The task is to find the share of Sc replaced by La at which ScAs (rock salt) has a maximum zone-centre vibration frequency of 242.34 cm⁻¹, within 2.00 cm⁻¹. Calculations with PET-OMAD-S in UPET provide the answer. Only the settings 0, 25, 50 and 100 % are available for runs.

A first calculation at 100 % gives 122.54 cm⁻¹.

Since the first run sits at an end of the available range and falls short of the target, the search continues on the one side that is left. The next run uses 50 % and gives 204.30 cm⁻¹.

A straight line through the two latest points meets the target at roughly 27 %. At 25 %, the nearest setting, the result is 237.76 cm⁻¹.

Still short of the target, you push on to 0 %. The result is 242.66 cm⁻¹.

With 242.66 cm⁻¹ at 0 %, the target is met, and the search ends after four runs.